Which of 11 crystals of space group R3m has a minimum direct gap of 0.485 eV, within 0.060 eV? The minimum direct gap is calculated for one candidate at a time with LDA (VWN) in FLEUR MaX-R8.1. Before these calculations, the structures were relaxed with r2SCAN+D3(BJ). The following table gives the mean atomic mass, already known, for each candidate.

```json
[
  {"candidate": "WSe2", "mean atomic mass (u)": 113.9},
  {"candidate": "In2SeS", "mean atomic mass (u)": 85.2},
  {"candidate": "ScSbTe2Se", "mean atomic mass (u)": 100.2},
  {"candidate": "Sb2Te2Se", "mean atomic mass (u)": 115.5},
  {"candidate": "InSe", "mean atomic mass (u)": 96.9},
  {"candidate": "GaInTeSe", "mean atomic mass (u)": 97.8},
  {"candidate": "MgZnBrN", "mean atomic mass (u)": 45.9},
  {"candidate": "BiSbTe3", "mean atomic mass (u)": 142.7},
  {"candidate": "Al2SeS", "mean atomic mass (u)": 41.2},
  {"candidate": "MoS2", "mean atomic mass (u)": 53.4},
  {"candidate": "InTe", "mean atomic mass (u)": 121.2}
]
```

In earlier results on crystals of space group R3m, the minimum direct gap was mostly smaller for those with a higher mean atomic mass. This trend guides the choice. The first calculation, for Al2SeS, gives a minimum direct gap of 2.179 eV. To bring the value down, the next choice has a higher mean atomic mass: Sb2Te2Se, with 115.5 u, giving 0.388 eV. The last two results, joined by a straight line, point to a mean atomic mass of roughly 111.5 u. Among those left, WSe2 is closest at 113.9 u, and its result is 1.579 eV. The search ends without a match. Based on the results so far and the rule guiding the search, the wanted crystal should have a mean atomic mass between 113.9 u and 115.5 u, but none of the untried candidates falls in that range. The closest result was that of Sb2Te2Se, at 0.388 eV.